**Which share of Si replaced by Sn brings Si (diamond) to the target density?**

Using PBE in VASP, we look for the share of Si replaced by Sn at which Si (diamond) has a density of 3.6 g/cm³, give or take 0.2 g/cm³. Calculations are only available at the following settings: 0, 25, 50, 87.5 and 100 %.

We start at 0 %, which gives 2.3 g/cm³. A first run at the outermost setting gave a value that was too low. The only way to go from there is toward the other end, so we tried 25 % next and got 3.5 g/cm³. That falls within the tolerance, which finishes the search after two runs.